This report tracks a search among 9 crystals of three elements for an effective electron mass of 0.24 mₑ within 0.03 mₑ, using revPBE in GPAW 26.7.0, one candidate per run. Structures come from an earlier relaxation with PBEsol. Known band gap of the candidates, from earlier calculations:

```
candidate  structure  band gap (eV)
Li2TeO4         Cmcm           2.20
ZnSnO3           R32           1.26
HfSO           P2_13           2.91
Ga3As2P         Imm2           1.06
Al2InN3           Cc           2.10
SiSn3O8          R-3           1.41
Al3AsP2         P3m1           1.41
Ge2SnC3           Cc           1.45
SiCO4          F-43m           6.34
```

Among crystals of three elements, a larger band gap has mostly gone with a larger effective electron mass in earlier results, and the choice follows this. Starting with HfSO, we obtain an effective electron mass of 0.92 mₑ. Above target. The next candidate, Ga3As2P, has a smaller band gap of 1.06 eV and gives 0.07 mₑ. Too low. We move to a larger band gap and take Al2InN3 (2.10 eV), which gives 0.24 mₑ. This crystal fits the target within tolerance, so the search stops here.